Strain along [010] under uniaxial stress as a handle on the volume per atom of W2MoO9 (Cmmm)

The question is at which strain along [010] under uniaxial stress the volume per atom of W2MoO9 (Cmmm) reaches 14.85 Å³, within 0.01 Å³. I answered it with PET-OMAD-S calculations in UPET 0.3.1. Only -2.25, -1.5, -0.75 and 0 % are available as settings for the runs, so intermediate values can't be checked directly.

The first run, at 0 %, gives 15.01 Å³. The value so far is too high. Since stretching a crystal usually gives it more volume, the next setting to try is −1.5 %, which gave 14.85 Å³. This one is inside the tolerance, which ends the search.